Which of 17 films with (11-20) faces that contain sulfur has an electron affinity of 3.449 eV (tolerance 0.070 eV)? Candidates are evaluated sequentially with PBE in Quantum ESPRESSO 7.5.

For each candidate, the band gap is available from earlier calculations and is given in the table below.

```
candidate          crystal structure    film  band gap (eV)
Hg5Te2Se2S(11-20)                R3m   6.8 Å          0.678
CdZnS2(11-20)                    R3m   6.0 Å          1.998
Al2CS(11-20)                    R-3m   6.4 Å          0.466
Zn4TeSe2S(11-20)                P3m1   4.1 Å          2.754
NaBiSeS(11-20)                   R3m   4.1 Å          2.134
Zn4CdTe2S3(11-20)                R3m   6.2 Å          1.868
Sn5Se3S2(11-20)                 R-3m   8.4 Å          0.910
Cu3AuSO(11-20)                   R3m   6.6 Å          0.985
ZnCd2SeS2(11-20)                P3m1   4.1 Å          2.143
La2Se2S(11-20)                 P-6m2   4.6 Å          1.135
Zn5Te2Se2S(11-20)                R3m   8.3 Å          1.737
Pb5SeS4(11-20)                  R-3m   8.6 Å          1.349
SnPbTeS(11-20)                   R3m   8.8 Å          0.966
Zn2Hg2SeS3(11-20)               P3m1  10.2 Å          1.152
Cd5Se2S3(11-20)                  R3m   8.5 Å          1.502
La2SO2(11-20)                  P-3m1   8.1 Å          2.543
Zn4CdSeS4(11-20)                 R3m   3.9 Å          2.626
```

Previous results for films with (11-20) faces that contain sulfur establish a tendency for the electron affinity to be smaller where the band gap is larger. The search makes use of this. For SnPbTeS(11-20), the first candidate, the calculated electron affinity is 3.595 eV. This is above the target, so the next candidate has a larger band gap: La2Se2S(11-20), with a band gap of 1.135 eV. It gives 3.482 eV. The crystal therefore matches the target of 3.449 eV within tolerance, after two runs.